At which thickness of a film with (010) faces does the ionisation energy of Ga2In2As3P (Cm) come to 4.98 eV, within 0.02 eV? This question is answered here with PBEsol calculations in VASP 6.6.1. Only the settings 4.1, 6.2, 8.2 and 10.3 Å were available for the runs.

The first run, at 6.2 Å, gives 5.06 eV. As the value so far is too high and one run gives no direction, a second calculation at 8.2 Å was carried out, with the result 5.05 eV.

Because the last step was in the right direction but too small, 10.3 Å was tried next, further along, and it gives 4.97 eV. This value is sufficiently close to the target, and so no further runs were needed.